The transverse speed of sound of GeTe (R3m) as a function of biaxial strain in the (11-20) plane

The goal is a transverse speed of sound of 2.031 km/s for GeTe (R3m), with a tolerance of 0.010 km/s. We vary the biaxial strain in the (11-20) plane and calculate each case with PBEsol in Quantum ESPRESSO 7.5. The choice is restricted. Runs are possible at 0, +1, +2 and +3 %, and not at values in between.

The first run, at 0 %, gives 2.296 km/s. The first setting tried was the outermost one available. The value it produced was too high. Only one direction is left open. The next run uses +1 % and returns 2.220 km/s.

Drawing a straight line through the last two results, we expect the target near +3.5 %. We run at +3 %, the closest setting available, and obtain 2.027 km/s. We are now within the tolerance, and the search is complete.

Here are all the runs from this text, set out in order. The first row is the first run made.

```
strain (%)	transverse speed of sound (km/s)
0	2.296
1	2.220
3	2.027
```